The target is an ionisation energy of 3.9 eV for C (P6_3/mmc), with a tolerance of 0.1 eV. The setting to be varied is the thickness of a hydrogen-capped film with (10-11) faces. All runs use PBE+D3 in VASP 6.6.1. The crystal structures had been relaxed beforehand with PBE. Runs are possible at 4.8, 8.7, 12.5 and 16.4 Å, and at no other setting.

At 8.7 Å, the starting point, the value is 3.3 eV. The value is too low, but one run gives no direction. A further run at 12.5 Å is needed. It yields 3.1 eV. The result moved further from the target. The next setting, 4.8 Å, lies on the other side. There the value is 3.9 eV. This is within the tolerance. No further run is needed.